Here the task is to pick, out of 12 point defects in crystals that contain tellurium, one whose defect formation energy is 1.7 eV, within 0.2 eV. Each candidate is run separately with r2SCAN in the unnamed code.

The table below lists the maximum shift of a host atom of each candidate, as known from earlier calculations.

```
candidate      crystal structure                                               defect  max. shift of a host atom (Å)
SiBiTe3                        –           Si-on-Bi antisite, sheet, cell of 30 atoms                          0.260
ZrHf2Te2S4                     –           Zr-on-Hf antisite, sheet, cell of 36 atoms                          0.025
Y8SbAs3Te4                  R-3m                     Y interstitial, cell of 33 atoms                          0.513
Zn3Hg3Te2Se3S               P31m                  Hg-on-Zn antisite, cell of 36 atoms                          0.181
Zn3TeSeS                    P3m1  Zn vacancy (next to 1 S and 3 Se), cell of 35 atoms                          0.163
Zn2Hg3Te4Se                  R3m          Zn vacancy (next to 4 Te), cell of 29 atoms                          0.289
Cd3HgTe2SeS                   Cm                         Se vacancy, cell of 31 atoms                          2.100
Y4Te4SeS                    Imm2    Se-on-Te antisite (5-fold site), cell of 30 atoms                          0.429
Sn3PbTe4                    Cmmm    Te-on-Sn antisite (site 1 of 2), cell of 32 atoms                          0.274
MgZn5Te3S3                    Pm    Zn-on-Te antisite (site 1 of 3), cell of 24 atoms                          0.459
Zn4CdTeSe4                   R3m           Se vacancy (site 1 of 4), cell of 29 atoms                          0.903
MgTe                   NiAs type                    Te interstitial, cell of 49 atoms                          1.295
```

For point defects in crystals that contain tellurium, earlier results suggest that a larger maximum shift of a host atom usually comes with a higher defect formation energy, so the choice follows that trend.

First up is the Y interstitial in Y8SbAs3Te4, which gives 4.8 eV.

To bring the value down, the Zr-on-Hf antisite in ZrHf2Te2S4 is next, as its maximum shift of a host atom is smaller (0.025 Å). The result is -0.1 eV.

The last two results, joined by a straight line, reach the target at a maximum shift of a host atom of about 0.204 Å. So next is the Hg-on-Zn antisite in Zn3Hg3Te2Se3S, with 0.181 Å, giving 1.0 eV.

Based on a straight line through the previous two results, a maximum shift of a host atom of about 0.280 Å should do it. That makes the Te-on-Sn antisite in Sn3PbTe4 (0.274 Å) the best choice left, and it gives 1.7 eV.

It falls within the tolerance, so the crystal has been found.